Selecting one of the crystals that contain calcium by its refractive index

The question here is which of 10 crystals that contain calcium has a refractive index of 1.82, to within 0.02. I calculated the refractive index of the candidates one after another with PBE, using the unnamed plane-wave code. Earlier calculations provide the minimum direct gap for each of the candidates. These values are collected in the table below.

```
candidate,minimum direct gap (eV)
CaF2 (fluorite),7.39
Ca3PbF8 (P4/mmm),4.73
Ba2CaMoO6 (I4/m),2.23
SrCa2F6 (I4/mmm),7.07
CaF2 (Pnma),7.47
Ba2CaWO6 (I4/m),2.94
CaSO4 (F-43m),4.97
CaSb2O6 (P-31m),3.03
CaH2 (Pnma),3.75
CaSnB2O6 (R-3),4.05
```

Earlier results for crystals that contain calcium show that those with a larger minimum direct gap mostly have a lower refractive index. I used this trend to guide the choice of candidates. The first candidate was Ba2CaMoO6, for which I obtained a refractive index of 2.19. With the result too high, I selected Ca3PbF8, which has a larger minimum direct gap of 4.73 eV. It yielded 1.60. Drawing a straight line through the two most recent points, I expect the target at a minimum direct gap of roughly 3.80 eV. I therefore calculated CaH2, whose minimum direct gap of 3.75 eV is the closest left, and obtained 2.11. A straight line through the last two results puts the target at a minimum direct gap of about 4.31 eV. Of the remaining candidates, CaSnB2O6 comes closest, at 4.05 eV, and it gave 1.82. This crystal is therefore the one I was looking for.